### Which of the crystals that contain silicon has the wanted minimum direct gap

Which of 12 crystals that contain silicon has a minimum direct gap of 2.211 eV, within 0.100 eV? The minimum direct gap is calculated for one candidate at a time with optB88-vdW in CP2K. Each crystal structure had been relaxed with r2SCAN beforehand.

The mean atomic mass of each candidate is already known and listed below.

```json
[
  {"candidate": "Ge2SiN4", "structure": "Cc", "mean atomic mass (u)": 32.77},
  {"candidate": "Ge2SiN4", "structure": "P2_1/m", "mean atomic mass (u)": 32.77},
  {"candidate": "TiSiC2", "structure": "P6_3mc", "mean atomic mass (u)": 24.99},
  {"candidate": "Si3Ge4Sn", "structure": "Pmm2", "mean atomic mass (u)": 61.69},
  {"candidate": "SiGe", "structure": "wurtzite", "mean atomic mass (u)": 50.36},
  {"candidate": "SiGeO4", "structure": "I4_1md", "mean atomic mass (u)": 27.45},
  {"candidate": "TiSi4C5", "structure": "R3m", "mean atomic mass (u)": 22.03},
  {"candidate": "Si4SnC5", "structure": "R3m", "mean atomic mass (u)": 29.11},
  {"candidate": "TiSiGeO6", "structure": "P2", "mean atomic mass (u)": 27.18},
  {"candidate": "BaTiSi3O9", "structure": "P-6c2", "mean atomic mass (u)": 29.53},
  {"candidate": "ZrSiC2", "structure": "P6_3mc", "mean atomic mass (u)": 35.83},
  {"candidate": "SnSiO4", "structure": "P-42_1m", "mean atomic mass (u)": 35.13}
]
```

Previous work on crystals that contain silicon shows that their mean atomic masses and minimum direct gaps mostly move in opposite directions, which guides the selection.

For SiGeO4, calculated first, the result is 3.331 eV. Since the value exceeds the target, ZrSiC2 follows, with a higher mean atomic mass of 35.83 u. It yields 0.920 eV. The result is below the target. We turn to Si4SnC5, whose mean atomic mass is lower at 29.11 u, and obtain 2.699 eV. The last two results, joined by a straight line, reach the target at a mean atomic mass of about 30.95 u. Next comes BaTiSi3O9, the closest left at 29.53 u, which gives 3.215 eV. For BaTiSi3O9 the value went the wrong way, although the rule of thumb suggested otherwise. The mean atomic mass alone does not decide the outcome. To lower the result, we choose SnSiO4, whose mean atomic mass of 35.13 u is higher. The calculation gives 2.253 eV. With a value this close to the target of 2.211 eV, this crystal is the answer, found after five runs.